# Which pressure gives Ni5Ge3 (C2/c) the wanted lattice parameter c

The aim is the pressure at which the lattice parameter c of Ni5Ge3 (C2/c) comes to 6.1208 Å, within 0.0100 Å. The runs use PBEsol in VASP. Calculations are available only at 0, 5, 10, 15 and 20 GPa.

Run one, at 0 GPa: 6.2857 Å.
So far the result is too high. Because pressure usually shortens the lattice parameters, the search moves to 10 GPa. The result there is 6.1713 Å.
Drawing a straight line through the last two points puts the target near 14.4 GPa. At 15 GPa, the nearest available setting, the value is 6.1234 Å.
This is within the tolerance, so the search ends.